Which of 9 crystals of space group R-3m that contain nitrogen has a Young's modulus of 189 GPa, within 7 GPa? To find out, the Young's modulus is calculated for one candidate at a time with MACE-MPA-0 in MACE 0.3.16. The table below lists, for each candidate, the formation energy obtained in earlier calculations.

```
candidate   formation energy (eV/atom)
Sc3AlN4                         -1.742
Zr5SnN8                         -1.151
Sc6InN7                         -1.632
Sc5Al2N7                        -1.712
YScIn2N4                        -0.752
Y4InN5                          -1.335
ZrHf2Ti2N5                      -1.760
Sc5In2N7                        -1.301
Sc5Ga2N7                        -1.411
```

Among crystals of space group R-3m that contain nitrogen, a higher formation energy has mostly gone together with a lower Young's modulus in earlier results, and the search uses this to decide which candidate to try. Our first calculation is for ZrHf2Ti2N5, and it returns a Young's modulus of 343 GPa. Because the last value is too high, the next candidate should have a higher formation energy. Sc5In2N7, at -1.301 eV/atom, is chosen and yields 283 GPa. Since the value lies above the target, we turn to a crystal with a higher formation energy, namely YScIn2N4 with -0.752 eV/atom, and obtain 191 GPa. With that, the search is over, since this crystal matches the target within the tolerance after three runs.